## Setting the volume per atom of Si5GeN8 (Pm) through the biaxial strain in the (010) plane

The biaxial strain in the (010) plane is sought at which the volume per atom of Si5GeN8 (Pm) reaches 10.8 Å³, within 0.1 Å³. This is answered by calculations with SevenNet-0+D3(BJ) in SevenNet. Runs are possible only at -2.4, -1.6, -0.8 and 0 %.

At −1.6 %, a first value of 10.5 Å³ is obtained. The present value is too low. The side to search is set by a known relation: stretching a crystal usually gives it more volume. Accordingly −0.8 % is used. It yields 10.6 Å³.

Moving on in the same direction, 0 % is tried. It gives 10.8 Å³. This is within the tolerance, and the search ends.